The density of Nb2AlC (P6_3/mmc) should come to 6.78 g/cm³, within 0.02 g/cm³. Calculations in the unnamed code with PBEsol show at which biaxial strain in the (10-10) plane this happens. Runs are possible only at -4.5, -3, -1.5 and 0 %.

The first try uses 0 % and yields 6.52 g/cm³. The value so far is too low. Since stretching a crystal usually lowers its density, the next run uses -1.5 %. It gives 6.65 g/cm³. A linear estimate places the target at about -3.0 %. Since -3 % is the nearest available setting, the next run uses it and gives 6.78 g/cm³. The result is close enough to the target of 6.78 g/cm³. The search stops here.

In order of execution, the runs are as follows.

```
strain (%)  density (g/cm³)
0                      6.52
-1.5                   6.65
-3                     6.78
```